This report tracks a search: we vary the biaxial strain in the (0001) plane for ZnS (P6_3mc) until its band gap reaches 3.855 eV within 0.001 eV, calculating with TASK in GPAW 26.7.0. All structures have already been relaxed with r2SCAN, and we use them as they are. We restrict the search to -1.6, -0.8, 0, +0.8 and +1.6 %, since the setup allows runs at these settings only.

The first run, at 0 %, gives 3.840 eV.

This is too low, and one run does not show which way to go, so we make a second run at +0.8 %. It gives 3.756 eV.

We moved the wrong way. A run on the other side, at -1.6 %, gives 3.857 eV.

The next run, at -0.8 %, lies between -1.6 % and 0 %, whose results enclose the target. It gives 3.855 eV.

This is within the tolerance, so the search ends.